The target is an effective hole mass of 0.867 mₑ for Mo2Se3S (P3m1), to within 0.010 mₑ. The setting varied is biaxial strain in the (0001) plane, and each run uses LDA in GPAW 26.7.0. Relaxed structures served as input, obtained beforehand with r2SCAN+D3(BJ). Runs exist for -1, 0, +1 and +2 % only.

The search begins at 0 %, with a result of 0.935 mₑ.
Since one run cannot show the direction, a second is made at +2 % after this high value. It returns 0.809 mₑ.
Drawing a straight line through the two latest results puts the target near +1.1 %. At +1 %, the nearest setting, the result is 0.867 mₑ.
Here the result is close enough to 0.867 mₑ to fall within the tolerance, which ends the search.